## The band gap of crystals of 5 elements: looking for a match

We search 10 crystals of 5 elements for a band gap of 1.76 eV, allowing 0.10 eV either way. One candidate at a time, the band gap is calculated with EV93 in VASP. All calculations start from crystal structures relaxed with r2SCAN.

The mean atomic mass of the candidates is already available and is listed here.

```
candidate             mean atomic mass (u)
MgZnAlCuTe4 (I-4)                     86.3
ZnCuAgSnTe4 (I-4)                    108.2
Sr2Cu2SeSF2 (P4mm)                    56.4
Sr2Au2SeSF2 (P4mm)                    89.8
Ga2CuAgTe3Se (Pc)                     96.6
ZnCuAgSnTe4 (Aem2)                   108.2
Sr2Li2SeSF2 (P4mm)                    42.3
ZnCuAgSnTe4 (Ama2)                   108.2
Ba2SrCaNb2O9 (P-3m1)                  48.8
BaSrCa2Nb2O9 (P-3m1)                  42.3
```

Among crystals of 5 elements, a higher mean atomic mass usually goes with a smaller band gap, according to earlier results. This helps us decide which candidate to try next.

The first candidate is Ga2CuAgTe3Se, and its band gap comes out at 0.00 eV. Too low. The next candidate should have a lower mean atomic mass, so we pick Sr2Cu2SeSF2, with 56.4 u, and get 1.89 eV. Too high. The next candidate should have a higher mean atomic mass, so we pick MgZnAlCuTe4, with 86.3 u, and get 1.78 eV. This is the crystal we were looking for.